We search 9 films that contain cobalt for a crystal with a net spin moment per atom of 0.227 μB, accepting deviations up to 0.050 μB. Each candidate is calculated separately with PBEsol in Quantum ESPRESSO 7.5. The starting point is the density of states near the Fermi level of the candidates, taken from earlier calculations and given in the following table.

```
candidate       crystal structure                     film  DOS within 0.2 eV of the Fermi level (states/eV per atom)
Co3Pd2(110)                I4/mmm                    3.7 Å                                                        1.3
Co3Cu2Si4(110)                  –  11 Å, Cu at the surface                                                        0.5
CoNi3(0001)              P6_3/mmc                    8.0 Å                                                        1.4
Ti2Co3Pt(110)                   –  12 Å, Pt at the surface                                                        0.9
AlCoPt(100)                  I4mm                    5.5 Å                                                        0.9
CdCoAs(100)                P4/nmm                    8.0 Å                                                        0.6
Fe2Co5(100)                  C2/m                    4.1 Å                                                        0.9
Al2CoCu(110)               P4/mmm                    6.0 Å                                                        0.6
ZrCoNiSi2(100)              I-4m2                    3.7 Å                                                        0.7
```

The choice of candidate follows a trend seen in earlier results for films that contain cobalt: where the density of states near the Fermi level is higher, the net spin moment per atom is mostly larger as well.

1. We begin with Co3Cu2Si4(110), and the calculation gives 0.066 μB.
2. This is too low, so the next candidate should have a higher density of states near the Fermi level. We choose CdCoAs(100), whose density of states near the Fermi level is 0.6 states/eV per atom, and obtain 0.000 μB.
3. For CdCoAs(100) the result departs from the target instead of approaching it, so the density of states near the Fermi level cannot be all that matters. The search goes on from here. Because the last result is too low, we move to ZrCoNiSi2(100), whose density of states near the Fermi level of 0.7 states/eV per atom is higher. The calculation yields 0.000 μB.
4. Since the result lies below the target, we turn to a crystal with a higher density of states near the Fermi level, namely Ti2Co3Pt(110) at 0.9 states/eV per atom. It gives 0.194 μB.

The crystal therefore matches the target within the tolerance and is the one the search was looking for.